The question is which of 11 films with (11-20) faces has a surface energy of 0.935 J/m², within 0.060 J/m². I calculated the surface energy one candidate at a time with r2SCAN in the unnamed plane-wave code. The table below lists the mean nearest-neighbour distance of every candidate, as known from earlier calculations.

```
candidate	crystal structure	film	mean nearest-neighbour distance (Å)
ZnSe(11-20)	R3m	8.0 Å	2.39
Al2Ga2InSb5(11-20)	R3m	4.4 Å	2.63
KHgAs(11-20)	P6_3/mmc	4.5 Å	2.75
ScGa3C3(11-20)	P-6m2	5.1 Å	1.98
Ga2In3As5(11-20)	R3m	6.3 Å	2.52
Al3GaO6(11-20)	R-3	7.3 Å	1.77
LiTiO2(11-20)	R-3m	4.3 Å	1.93
Li2NbBiO6(11-20)	R-3	5.2 Å	1.94
CaSnO3(11-20)	R-3	8.3 Å	2.07
Zn5Te3S2(11-20)	R3m	6.1 Å	2.41
HgGeS(11-20)	P3m1	10.7 Å	2.52
```

Earlier results for films with (11-20) faces suggest that the surface energy is mostly lower when the mean nearest-neighbour distance is larger. That guided my choice. The first candidate is ScGa3C3(11-20), and its surface energy comes out as 0.784 J/m². That is too low. The next candidate has a smaller mean nearest-neighbour distance. It is LiTiO2(11-20), at 1.93 Å, and it gives 1.710 J/m². With the value too high, the next candidate is Li2NbBiO6(11-20), with a larger mean nearest-neighbour distance (1.94 Å). It yields 0.977 J/m². So this crystal is the answer, after three runs.